# Screening crystals of three elements for a required effective hole mass

Among 17 crystals of three elements, we want the one whose effective hole mass lies within 0.10 mₑ of 0.88 mₑ. We calculate the effective hole mass for one candidate at a time with GLLB-SC, using GPAW. Before these calculations, all structures had been relaxed with PBE.

Earlier calculations give the following values of band gap for the candidates:

| candidate | structure | band gap (eV) |
|---|---|---|
| Zr2HfO6 | P-3m1 | 6.32 |
| Al2GaAs3 | P3m1 | 1.68 |
| ZnPbS2 | R3m | 2.01 |
| GaAlN2 | P-6m2 | 2.85 |
| Y2ZnSe4 | I-42m | 2.94 |
| ZrSi5C6 | P3m1 | 1.56 |
| Si9SnC2 | P3 | 1.11 |
| ZnGeO3 | R3c | 2.96 |
| GaAlP2 | R3m | 2.68 |
| MgGeP2 | I-42d | 2.51 |
| Zn7HgSe8 | Pm | 1.40 |
| Zn7HgS8 | Pm | 2.59 |
| Ge2TeS | Pm | 0.65 |
| MgBeSe2 | P6_3mc | 4.55 |
| Ga6P5N | C222 | 1.47 |
| SiGe3O8 | C2 | 6.57 |
| Ga2CdSe4 | I-4 | 2.38 |

Earlier results for crystals of three elements show that those with a larger band gap mostly have a larger effective hole mass. We use this to guide the choice of the next candidate. The calculation for Ga2CdSe4, our first candidate, returns 0.39 mₑ. To bring the value up toward the target, we try a larger band gap. Y2ZnSe4, at 2.94 eV, gives 0.96 mₑ. This crystal meets the target of 0.88 mₑ within the tolerance, so it is the one we were looking for, found after two runs.